The task is to find the pressure at which the lattice parameter c of Ni3Sn4 (C2/m) reaches 5.2876 Å, within 0.0020 Å. We answer this with SevenNet-0 calculations in SevenNet. Only the settings 0, 1.5, 3 and 6 GPa can be used for runs.

The search begins with a run at 3 GPa, which gives 5.2765 Å. The current value is too low. Since pressure usually shortens the lattice parameters, the next setting has to lie on the side that corrects this, which is 0 GPa. It gives 5.2999 Å. Drawing a straight line through the last two results, we expect the target near 1.6 GPa. We run the closest available setting, 1.5 GPa, and get 5.2878 Å. Since this is close enough to 5.2876 Å, within the tolerance, no further runs are needed. The search took three runs in total.